## Solving for pressure at a prescribed density of Ag (bcc)

Target: a density of 10.557 g/cm³ within 0.050 g/cm³ for Ag (bcc). Variable: pressure. Calculations: r2SCAN-L, VASP 6.6.1. The admissible settings are 0, 2.5, 5, 7.5 and 10 GPa, and no others.

At 0 GPa, the first run gives 10.030 g/cm³.

Result so far: too low. Known relation: pressure raises the density. Next setting accordingly: 5 GPa. Value: 10.530 g/cm³. This is within the tolerance, and the search ends.